The volume per atom of crystals that contain niobium: a screening study

r2SCAN calculations in the unnamed plane-wave code, done one candidate at a time, are used to find which of 11 crystals that contain niobium has a volume per atom within 0.2 Å³ of 17.6 Å³.

The following table lists the candidates together with their known mean atomic mass.

| candidate | structure | mean atomic mass (u) |
|---|---|---|
| HfNbGe4 | F222 | 94 |
| Nb7Mo | I4/mmm | 93 |
| Nb2GaC | R3m | 67 |
| YNbO4 | P4/nbm | 41 |
| Ba3MgNb2O9 | P-3m1 | 51 |
| TiTaNbAl5 | P4/mmm | 57 |
| Ti5Nb | Cm | 55 |
| NbPb2BiO6 | P4/mmm | 81 |
| HfTaNb2C4 | I-4m2 | 74 |
| Ba2ZrNbO6 | P4/mmm | 55 |
| Nb2O5 | Cmmm | 38 |

For crystals that contain niobium, earlier results suggest that the volume per atom is mostly larger where the mean atomic mass is higher. We use this as a guide.

We start with Ba2ZrNbO6, which gives 14.3 Å³.

The result is too low. Going to a higher mean atomic mass leads us to Nb7Mo (mean atomic mass 93 u), with a result of 17.7 Å³.

With this result inside the tolerance, the search stops here, after two runs.